The target was a band gap of 1.87 eV for ZrSnS4 (P-4m2), with a tolerance of 0.01 eV, and the setting to find was the strain along [001] under uniaxial stress. All runs used HSE06 in VASP. Only the settings -3, -2, -1 and 0 % were available for runs, so I could not check anything in between.

I started at 0 %, which gave 1.78 eV. The result from the first run, made at an end setting, was too low. Because no setting existed past that end, the search could only continue in one direction, and -1 % gave 1.81 eV. Drawing a straight line through the last two results put the target at roughly -3.0 %, so I ran the closest available setting, -3 %. It gave 1.87 eV. Since that was close enough to 1.87 eV, no further runs were needed.